The task is to find the isotropic strain that gives TiC (rock salt) a shortest interatomic distance of 2.076 Å within 0.020 Å. Each run is a PBEsol calculation in the unnamed plane-wave code. Only -5.76, -1.24, 0 and +1.45 % are available as settings for the runs.

The first run is at 0 % and gives 2.146 Å.

So far the value is too high. The next setting follows from the fact that stretching the lattice lengthens the bonds, which points to −1.24 %. Its result is 2.120 Å.

The last step went the right way but not far enough, so the next run is at −5.76 %, further along. It gives 2.023 Å.

No available setting hits 2.076 Å within the tolerance. The target falls between −5.76 % and −1.24 %, and of these −1.24 % comes closest with 2.120 Å. Linear interpolation between them puts the target at roughly −3.3 %.

The runs from the description above, listed in the order they were done:

```
strain (%),shortest distance (Å)
0,2.146
-1.24,2.120
-5.76,2.023
```